At which biaxial strain in the (11-20) plane does the maximum atomic spin moment of TiVO3 (R3c) reach 1.491 μB, within 0.030 μB? This is answered with PBE calculations in GPAW 26.7.0. The available settings are limited to -2.4, -1.6, -0.8 and 0 %.

Starting at 0 %, the calculation gives 2.063 μB. Run one sat at the edge of the available settings and came out too high. With one side left to search, -1.6 % is next. Result: 1.489 μB.

This is within tolerance. The search ends. Exactly 1.491 μB corresponds, by interpolation, to about -1.594 %.